The task is to find, among 10 crystals that contain sulfur, one whose effective hole mass is 0.14 mₑ to within 0.03 mₑ. Each candidate is calculated in turn with TASK in GPAW. The crystal structures used here had been relaxed beforehand with r2SCAN+D3(BJ).

The table below lists the band gap for each candidate, taken from earlier calculations.

```
candidate,structure,band gap (eV)
WMo3Se2S6,Cm,1.052
PtS2,CdI2 type,0.930
SiGeS4,I4_1/a,1.949
Pt3SnS8,P-3m1,1.236
Zr3Se2S4,P-1,1.384
GeSnSe3S,P3m1,0.721
Sb4Te4SeS,P2/m,0.589
PtSn3S8,P-3m1,1.839
PtSnS4,P2/m,1.439
HgS,P3_221,2.226
```

We can be guided by a trend seen before in crystals that contain sulfur: those with a larger band gap mostly have a larger effective hole mass.

A calculation for HgS comes first and yields 1.27 mₑ.

The result is above the target. The next candidate should have a smaller band gap, so we take GeSnSe3S (0.721 eV) and obtain 0.47 mₑ.

We are above the target, so we move to Sb4Te4SeS, with a smaller band gap of 0.589 eV. Its result is 0.12 mₑ.

The answer is Sb4Te4SeS, at 0.12 mₑ, found after three runs.